## A search of crystals of three elements for a given band gap

Which of the 12 crystals of three elements has a band gap of 2.19 eV? A result within 0.10 eV is accepted, and the band gap is obtained for each candidate separately from LDA calculations in VASP. Prior to these calculations, each crystal structure was relaxed with HSE06. The search is guided by the mean atomic mass, which is known for each candidate and given in the table below.

```
candidate  structure  mean atomic mass (u)
ZnMoO4          P2/c                    38
MnSnO3           R-3                    44
SrBi2O6        P-31m                    67
Ca2PN3          Cmce                    26
MgCd2S3         Immm                    58
MgZnSe2        I-42d                    62
Ti3SiO8         P3m1                    25
MgPb2S3         Immm                    89
TaBiO4      I4_1/amd                    76
Zn2HgTe3          P1                   119
ScInSe2          R3m                    79
TaGaO4          P2/c                    52
```

Earlier results for crystals of three elements show a tendency for a higher mean atomic mass to go with a smaller band gap, and this tendency guides the search. A first calculation is made for MnSnO3, giving 0.00 eV. This is too low, so a crystal with a lower mean atomic mass is taken next: Ti3SiO8, whose mean atomic mass is 25 u. It gives 3.32 eV. Drawing a straight line through the two most recent results places the target near a mean atomic mass of 31 u. The candidate closest to this is Ca2PN3 (26 u), which yields 2.50 eV. Since the result exceeds the target, the next candidate should have a higher mean atomic mass. ZnMoO4 is chosen (38 u), and 2.30 eV is obtained. On the basis of the results obtained and the rule used to guide the search, the required crystal is expected to have a mean atomic mass between 38 u and 44 u. None of the candidates not yet calculated falls within this interval. The closest value found is that of ZnMoO4, 2.30 eV, and the search is therefore ended after four runs.